**Matching a target band gap within a set of crystals that contain aluminium**

The question addressed is which of 12 crystals that contain aluminium reaches a band gap of 0.955 eV, within 0.070 eV. The band gap is obtained candidate by candidate from r2SCAN+D3(BJ) calculations in the unnamed plane-wave code. The candidates and their mean nearest-neighbour distance, as known from earlier calculations, are given in the table below.

| candidate | structure | mean nearest-neighbour distance (Å) |
|---|---|---|
| Al2Cu | I4/mcm | 2.49 |
| NbAlRhRu | P4mm | 2.60 |
| Al3GaTe10 | P1 | 2.66 |
| InAlN2 | P3m1 | 1.95 |
| AlGa2In3N6 | Cm | 1.98 |
| AlGa4P5 | Imm2 | 2.35 |
| Al4AsP3 | Cm | 2.37 |
| AlInS3 | R32 | 2.45 |
| AlGa2Tl3Se3S3 | Cm | 2.50 |
| AlSe | C2/m | 2.45 |
| Al2GaAs2P | Cm | 2.39 |
| AlGaAsP | Cm | 2.38 |

For crystals that contain aluminium, earlier results indicate that the band gap is mostly smaller where the mean nearest-neighbour distance is larger. This trend is used to choose the next candidate.

Al4AsP3 is calculated first. Its band gap is 1.785 eV.

As the result exceeds the target, the next candidate should have a larger mean nearest-neighbour distance. Al3GaTe10, at 2.66 Å, is chosen and yields 0.938 eV.

It is thus the crystal that was sought, and the search ends here.